# Finding a desired minimum direct gap among crystals of space group Fm-3m

We search 11 crystals of space group Fm-3m for a minimum direct gap of 1.21 eV. The tolerance is 0.08 eV. Candidates are calculated one after the other with r2SCAN in VASP. Earlier calculations give the formation energy of each candidate:

```
candidate   formation energy (eV/atom)
MgSn2TeO6                       -1.500
Cs2PtCl6                        -1.508
Ag2SnBr6                        -0.478
Ag2PtCl6                        -0.494
NaLaZr2O6                       -3.388
Rb2AgBiCl6                      -1.517
BaSrHf2O6                       -3.733
TiCd2SiO6                       -2.291
ScTaSn2O6                       -2.422
Ba3WO6                          -2.868
Tl3SbBr6                        -0.884
```

In earlier results for crystals of space group Fm-3m, a smaller minimum direct gap mostly comes with a higher formation energy. Candidates are chosen with this in mind. We start with BaSrHf2O6. It gives 4.25 eV. Since the value is too high, we try Ag2SnBr6. Its formation energy of -0.478 eV/atom is higher. The result is 1.18 eV. This crystal is the one sought, and the search stops.